# Locating the biaxial strain in the (100) plane at which AlGaInSb3 (Imm2) attains a prescribed maximum zone-centre phonon frequency without LO shift

We ask what biaxial strain in the (100) plane brings the maximum zone-centre phonon frequency without LO shift of AlGaInSb3 (Imm2) to 310.0 cm⁻¹, allowing a deviation of 0.6 cm⁻¹. The answer is sought through calculations with PET-OMat-S in UPET 0.3.1. It should be kept in mind that the available settings are restricted to -1, 0, +1 and +2 %, and no calculation can be performed between or beyond them.

Starting at 0 %, one obtains 306.2 cm⁻¹.
This is too low, and since a single run does not show which way to go, a second run is made at +2 %. It gives 297.7 cm⁻¹.
On a linear estimate based on the last two runs the target lies at roughly −0.9 %. Of the settings available, −1 % comes closest, and there the result is 310.0 cm⁻¹.
With this value inside the tolerance, the search comes to an end.